Fe3CoB4 (Pm): determination of the strain along [001] under uniaxial stress that yields a specified volume per atom

Calculations with PET-OMat-S in UPET were used to establish at which strain along [001] under uniaxial stress the volume per atom of Fe3CoB4 (Pm) comes to 7.879 Å³, with a tolerance of 0.006 Å³. No settings other than -2, -1, 0, +1 and +2 % are accessible in the calculations.

At 0 %, the first calculation yielded 7.909 Å³. It is known that stretching a crystal usually gives it more volume. Because the current value is too high, -1 % was chosen next, and it yielded 7.876 Å³. The required value of 7.879 Å³ is reproduced within the tolerance. No further settings were tried. Interpolation between the runs indicates that exactly 7.879 Å³ would be reached at about -0.91 %.